Crystals of four elements with a desired shear modulus

The target is a shear modulus of 35.1 GPa within 0.7 GPa. Candidates are 11 crystals of four elements, calculated successively with Stillinger-Weber in LAMMPS 22 Jul 2025.

From earlier calculations, the candidates have the following volumes per atom:

<table>
<tr><th>candidate</th><th>volume per atom (Å³)</th></tr>
<tr><td>CdHgSeS (Pmm2)</td><td>26.4</td></tr>
<tr><td>Zn3Hg5Se4S4 (Cm)</td><td>24.5</td></tr>
<tr><td>Zn2CdHg7Te10 (P1)</td><td>32.6</td></tr>
<tr><td>Zn3Hg3Te5Se (P31m)</td><td>29.8</td></tr>
<tr><td>Zn2HgSe2S (I-4m2)</td><td>23.5</td></tr>
<tr><td>Zn4TeSe2S (Amm2)</td><td>23.6</td></tr>
<tr><td>Cd4TeSeS2 (I-4)</td><td>27.6</td></tr>
<tr><td>Zn6TeSeS4 (P3m1)</td><td>22.0</td></tr>
<tr><td>Hg6Te3SeS2 (P31m)</td><td>29.6</td></tr>
<tr><td>CdHg3Te3Se (Cm)</td><td>32.2</td></tr>
<tr><td>Zn2CdHgSe4 (Pm)</td><td>25.2</td></tr>
</table>

Earlier results for crystals of four elements show that a larger volume per atom mostly goes with a lower shear modulus, which guides the choice. The first candidate, Zn2CdHg7Te10, gives 15.9 GPa. The value is too low. Zn4TeSe2S, with a smaller volume per atom (23.6 Å³), gives 34.1 GPa. The linear estimate is a volume per atom of about 23.1 Å³. Zn2HgSe2S, whose volume per atom is 23.5 Å³, comes nearest and gives 27.2 GPa. Zn2HgSe2S departs from the expected trend, moving away from the target. Factors beyond the volume per atom matter, and the search continues. To raise the result, the next candidate has a smaller volume per atom: Zn6TeSeS4 at 22.0 Å³, yielding 35.3 GPa. This crystal meets the target of 35.1 GPa, ending the search after four runs.